**Screening crystals with the bcc structure by density of states near the Fermi level**

Target: a density of states near the Fermi level of 0.44 states/eV per atom, tolerance 0.01 states/eV per atom, among 9 crystals with the bcc structure. The calculations use r2SCAN+D3(BJ) in VASP 6.6.1 and treat one candidate at a time. The table lists the mean nearest-neighbour distance of every candidate, taken from earlier calculations.

```
candidate  mean nearest-neighbour distance (Å)
Ca                                        3.81
Al                                        2.74
Ag                                        2.81
Pb                                        3.40
K                                         4.58
Sb                                        3.24
Li                                        2.97
In                                        3.23
Bi                                        3.40
```

Among crystals with the bcc structure, earlier results show that a larger mean nearest-neighbour distance mostly goes with a higher density of states near the Fermi level. This guides the choice.

The candidate Ag goes first and gives 0.27 states/eV per atom.

The result falls short of the target. We move to a larger mean nearest-neighbour distance and pick Li (2.97 Å), which gives 0.44 states/eV per atom.

This crystal meets the target of 0.44 states/eV per atom. The search ends after two runs.